# Screening crystals of space group C222 by their mean nearest-neighbour distance

The target is a mean nearest-neighbour distance of 1.913 Å, with a tolerance of 0.030 Å. There are 10 crystals of space group C222 to choose from. We calculate them one at a time, with PBEsol in VASP.

We already know the mean atomic mass of each candidate. They are shown in the table below.

```json
[
  {"candidate": "Ti2NbWO8", "mean atomic mass (u)": 41.7},
  {"candidate": "AuPtSn8", "mean atomic mass (u)": 134.2},
  {"candidate": "TiNb2Si6", "mean atomic mass (u)": 44.7},
  {"candidate": "AuPdPb8", "mean atomic mass (u)": 196.1},
  {"candidate": "W2MoSi6", "mean atomic mass (u)": 70.2},
  {"candidate": "Hf2TiRuO8", "mean atomic mass (u)": 52.8},
  {"candidate": "HfTi2VO8", "mean atomic mass (u)": 37.8},
  {"candidate": "Zr2HfTaO8", "mean atomic mass (u)": 55.8},
  {"candidate": "SiGeSn2", "mean atomic mass (u)": 84.5},
  {"candidate": "Ba2YTaF12", "mean atomic mass (u)": 48.3}
]
```

We can use earlier results for crystals of space group C222. In these, a higher mean atomic mass usually comes with a larger mean nearest-neighbour distance. So the mean atomic mass helps us choose.

1. We start with SiGeSn2. The calculation gives 2.777 Å.
2. The result is above what we want. We turn to HfTi2VO8, which has a lower mean atomic mass of 37.8 u. Its calculation gives 1.929 Å.

This crystal fits. The search is over.